How we set the strain normal to the plane of PbTiO3 (P4mm) by changing the biaxial strain in the (110) plane

The question was at which biaxial strain in the (110) plane the strain normal to the plane of PbTiO3 (P4mm) would reach −0.79 %, within 0.08 %, and we answered it with MACE-MPA-0 calculations in MACE. Only the settings -2, -1, +1 and +2 % are admissible for the calculations.

At +1 %, the starting point, the calculation gave −0.40 %.

At this point the value was too high. We knew that a crystal that is stretched in a plane usually gets thinner across it, so we moved to +2 %, which gave −0.77 %.

That fell inside the tolerance, and we were done after two runs.